For TiWCN (P3m1), the strain along [0001] under uniaxial stress is varied until the calculated Fermi velocity equals 2.350 ×10⁵ m/s within 0.002 ×10⁵ m/s. All runs use PBEsol in VASP 6.6.1. Calculations are available only at the following settings: -3, -2, -1 and 0 %.

A first calculation at 0 % yields 2.347 ×10⁵ m/s. The first run, at the extreme setting, fell short of the target. The search is thus confined to one side, and the next run, at -1 %, gives 2.355 ×10⁵ m/s. The target of 2.350 ×10⁵ m/s lies between the results for the neighbouring settings -1 % and 0 %, but neither result is within the tolerance. The closest is 0 %, with 2.347 ×10⁵ m/s. A straight line between the two results reaches the target at about -0.4 %.